Finding the pressure that gives ZnGe4S5 (I4/mmm) the lattice parameter c we want

This example shows how to search for the pressure that brings the lattice parameter c of ZnGe4S5 (I4/mmm) to 25.88 Å, within 0.03 Å. Each run is a WC calculation in SIESTA. Each calculation has to use one of the settings listed here: 0, 2, 4 and 6 GPa.

The first run, at 0 GPa, gives 26.49 Å. With the value currently too high, we can use the fact that pressure usually shortens the lattice parameters. This points us to 4 GPa, which gives 26.03 Å.

If we draw a straight line through the last two results, it meets the target at roughly 5.3 GPa. We therefore run at 6 GPa, the closest available setting, and get 25.86 Å. This is near enough to 25.88 Å, so we stop after three runs.